## Among crystals of space group I-4 that contain sulfur, one with the right band gap

Which of 8 crystals of space group I-4 that contain sulfur has a band gap of 2.3 eV, within 0.1 eV? To find out, the band gap is calculated with HLE17 in VASP, one candidate at a time. Before these calculations, the crystal structures were relaxed with r2SCAN.

For each candidate, the table below gives its mean atomic mass, which is known beforehand.

| candidate | mean atomic mass (u) |
|---|---|
| GaInAu2S4 | 88.34 |
| AlGaAg2S4 | 55.09 |
| GeSnS4 | 53.26 |
| Li2GaInS4 | 40.83 |
| Al2CuAuS4 | 55.34 |
| K2GaInS4 | 48.87 |
| Ga2CuAuS4 | 66.03 |
| Na2GaInS4 | 44.85 |

Earlier results for crystals of space group I-4 that contain sulfur show that those with a higher mean atomic mass mostly have a smaller band gap. This guides the choice of the next candidate.

1. We begin with GeSnS4. Its band gap comes out as 2.6 eV.
2. The value is above the target, so the next choice is Al2CuAuS4, with a higher mean atomic mass of 55.34 u, and it gives 2.3 eV.

That matches the target of 2.3 eV within the tolerance, so the search ends with this crystal.